## A crystal with the wanted volume per atom among crystals that contain tellurium

Among 11 crystals that contain tellurium, I looked for one with a volume per atom of 28.2 Å³, within 0.4 Å³, calculating one at a time with PET-MAD-S 1.6+D3(BJ) in UPET 0.3.1. For guidance I had the mean atomic mass of all candidates already, as in this table.

\begin{tabular}{lrr}
\hline
candidate & structure & mean atomic mass (u) \\
\hline
Ga6Cu2As3PTe4 & Fmm2 & 82.0 \\
MgHg2Te2S & Imm2 & 118.8 \\
ScBi2SbTe6 & Cm & 135.0 \\
AgInTe2 & I-42d & 119.5 \\
Mo2TeSe2S & P3m1 & 84.9 \\
Sb2Te2Se & R3m & 115.5 \\
ZnCd3TeS3 & R3m & 78.3 \\
Bi2Sb2TeSe3S2 & Cm & 109.0 \\
HgCdTe2 & R3m & 142.1 \\
Mg4TeSeS2 & Pm & 46.0 \\
Cd3Te2Se & I-4m2 & 111.9 \\
\hline
\end{tabular}

Earlier results for crystals that contain tellurium show that those with a higher mean atomic mass mostly have a larger volume per atom as well, so I used that to guide the choice.

The first candidate was Sb2Te2Se, and its volume per atom came out as 30.7 Å³. To bring the value down, I chose Bi2Sb2TeSe3S2, with a lower mean atomic mass of 109.0 u, and it gave 28.1 Å³. That matches the target of 28.2 Å³, so the search among the crystals ended here after two runs.